Using HSE06@PBE in GPAW, we look for a crystal with an ionisation energy of 5.33 eV, within 0.09 eV, among 11 films with (11-20) faces. The candidates are calculated one by one. For the geometry, we used structures that had already been relaxed with PBEsol. We start from the band gap of each candidate, which earlier calculations provide. The values are collected below.

\begin{tabular}{lrrr}
\hline
candidate & crystal structure & film & band gap (eV) \\
\hline
AlIn2As3(11-20) & P3m1 & 6.3 Å & 0.963 \\
MgCdSe2(11-20) & P3m1 & 6.4 Å & 3.019 \\
ZnGeO3(11-20) & R-3 & 10.0 Å & 3.587 \\
Al2SbAs(11-20) & P3m1 & 6.3 Å & 1.114 \\
AlBP2(11-20) & P3m1 & 3.5 Å & 1.910 \\
Ge2TeS(11-20) & R3m & 10.0 Å & 0.945 \\
ZnS(11-20) & P6\_3mc & 5.7 Å & 3.883 \\
AlBN2(11-20) & P3m1 & 10.0 Å & 3.801 \\
BN(11-20) & wurtzite & 7.6 Å & 5.460 \\
AlInAsP(11-20) & R3m & 8.2 Å & 1.934 \\
SiGe2(11-20) & P3m1 & 4.0 Å, H-capped & 2.805 \\
\hline
\end{tabular}

For films with (11-20) faces, a larger band gap mostly goes with a higher ionisation energy, according to earlier results. This helps us decide which candidate to try.

Our first run is for Ge2TeS(11-20), which gives 4.91 eV. Since we are below the target, we move to a larger band gap and try Al2SbAs(11-20), with a band gap of 1.114 eV. This gives 5.42 eV. That is close enough: Al2SbAs(11-20) gives 5.42 eV. The search is finished after two runs.